### A target ionisation energy among sheets that contain platinum

Which of these 11 sheets that contain platinum has an ionisation energy of 6.903 eV, give or take 0.050 eV? We go through them one by one, computing the ionisation energy with PBE in CP2K. Before any of this, the structures had been relaxed with a different method, PBE+D3(BJ). Earlier calculations provide the band gap for all of the candidates, collected in this table:

| candidate | form | band gap (eV) |
|---|---|---|
| VPt2Se6 | 2 layers | 0.2 |
| Hf4PtSe2S8 | single layer | 0.9 |
| HfPt2Se6 | 2 layers | 0.6 |
| PtSnSe4 | single layer | 0.9 |
| HfPt2S6 | 2 layers | 1.0 |
| PtS2 | parallel, S over Pt | 1.2 |
| Pt2SnSe6 | single layer | 1.1 |
| PtO2 | parallel, O over a deeper O | 1.5 |
| PtSe2 | parallel, Se over a deeper Se | 0.3 |
| PtSn2Se4S2 | single layer | 1.1 |
| PtSnS4 | single layer | 1.3 |

We lean on earlier results for sheets that contain platinum here, which show that those with a larger band gap mostly also have a higher ionisation energy.

The first candidate is VPt2Se6, with an ionisation energy of 4.990 eV. The value is too low. The next choice is therefore PtO2, which has a larger band gap of 1.5 eV, and its result is 6.919 eV. So this is the crystal we were looking for.